A search over the biaxial strain in the (0001) plane for a target minimum direct gap of TiMnO3 (R3c)

We seek the biaxial strain in the (0001) plane at which TiMnO3 (R3c) has a minimum direct gap of 0.68 eV. A deviation of 0.01 eV is accepted. The minimum direct gap is calculated with PBEsol, using VASP. Calculations are available only at the following settings: -2.25, -1.5, -0.75 and 0 %.

The search starts at 0 %, which gives 0.88 eV. The value from the first run is too high. That run used the outermost setting, so nothing lies further in that direction. We therefore turn to −0.75 %, and obtain 0.82 eV.

A straight line through the last two runs reaches the target at about −2.50 %. The nearest available setting is −2.25 %. It gives 0.68 eV. The result is close enough to 0.68 eV. The search is complete after three runs.